We want to find the thickness of a hydrogen-capped film with (110) faces at which SiC (zinc blende) attains an ionisation energy of 5.415 eV, to within 0.005 eV. This is done with a series of calculations using rSCAN in VASP. The structures used here were not relaxed with the same method but had been relaxed beforehand with PBEsol. In answering it, we can draw only on calculations at 6.2, 9.2, 12.3 and 15.4 Å, the settings at which runs are possible.

A first calculation at 12.3 Å returns 5.334 eV. So far the value is below the target. To learn which way to go, we make a second run at 15.4 Å, and it returns 5.325 eV. That step was in the wrong direction, and a run on the other side, at 6.2 Å, yields 5.416 eV. With this result inside the tolerance, the search stops, having taken three runs in total.